The question addressed here is which of 10 crystals of space group I-4m2 has a maximum zone-centre phonon frequency without LO shift of 431.76 cm⁻¹, within 4.00 cm⁻¹. The maximum zone-centre phonon frequency without LO shift is calculated with GFN1-xTB in tblite for one candidate at a time. For all candidates the mean atomic mass is known in advance, as the following table shows.

| candidate | mean atomic mass (u) |
|---|---|
| AlGa4SbAs4 | 73 |
| SiGe | 50 |
| AlGa2In2P5 | 55 |
| B3PN2 | 15 |
| Al3Ga2SbAs4 | 64 |
| Si3GeSn2 | 66 |
| Ga5SbAs4 | 77 |
| Al2GaAs3 | 58 |
| Al2In3P5 | 55 |
| In5As2P3 | 82 |

For crystals of space group I-4m2, earlier results indicate that a higher mean atomic mass mostly comes with a lower maximum zone-centre phonon frequency without LO shift. This relation is used to direct the search.

The search opens with In5As2P3, for which the maximum zone-centre phonon frequency without LO shift comes to 349.30 cm⁻¹. The result lies below the target, so the next candidate should have a lower mean atomic mass. This is AlGa4SbAs4, whose mean atomic mass is 73 u, and it yields 325.72 cm⁻¹. The outcome for AlGa4SbAs4 goes against the rule of thumb, since it lies further from the target, and so the mean atomic mass cannot be all that matters. The search carries on. With the value too low, the next choice is Al3Ga2SbAs4, which has a lower mean atomic mass of 64 u and gives 371.10 cm⁻¹. The last two results, joined by a straight line, point to a mean atomic mass of about 52 u. The search therefore continues with SiGe, whose mean atomic mass of 50 u is the closest among those left, and obtains 432.54 cm⁻¹. This crystal is therefore the one that was sought, and the search ends here.